## Search over shear strain between [1-100] and [0001] for a target mean nearest-neighbour distance of Ti3Pt3Si2Ge (P-6)

This search looks for the shear strain between [1-100] and [0001] at which Ti3Pt3Si2Ge (P-6) reaches a mean nearest-neighbour distance of 2.5103 Å, within 0.0004 Å. I ran the calculations with PBE in VASP 6.6.1. Calculations can be carried out at 0, +1.12, +2.25 and +3.38 % and at no other setting.

Starting point: +1.12 %, result 2.5171 Å. The value is above the target. To find the direction, I tried 0 %, which gave 2.5188 Å.

The direction was wrong, so the next run was at +2.25 %. It gave 2.5146 Å. The direction was right, the step too small. At +3.38 % I obtained 2.5104 Å. The result lies within the tolerance of the target, so no further runs are needed.